Goal: a density of 9.671 g/cm³ for WTe2 (P6_3/mmc), within 0.030 g/cm³, set by biaxial strain in the (0001) plane. All runs are rev-vdW-DF2 calculations in Quantum ESPRESSO. Runs are possible only at -4.5, -3, -1.5 and 0 %.

The first run, at 0 %, gives 9.466 g/cm³.
The current value is too low, and stretching a crystal usually lowers its density. The search therefore moves to -1.5 %. The result there is 9.683 g/cm³.
The target is met within the tolerance, which ends the search.